BaAlGe (P-6m2): setting the mean nearest-neighbour distance by biaxial strain in the (0001) plane

The question is which biaxial strain in the (0001) plane brings the mean nearest-neighbour distance of BaAlGe (P-6m2) to 2.8648 Å, within 0.0020 Å. Calculations with PBEsol in SIESTA 5.4.2 answer it. Runs are possible only at 0, +0.75, +1.5 and +2.25 %.

At +1.5 %, the first result is 2.8943 Å. The value so far is too high. It is known that stretching a crystal usually moves its atoms apart. This points to +0.75 %. The run there gave 2.8800 Å. The linear estimate from the last two runs is about −0.05 %. The closest setting on offer is 0 %. The result is 2.8657 Å. This matches the target within the tolerance. The search ends here.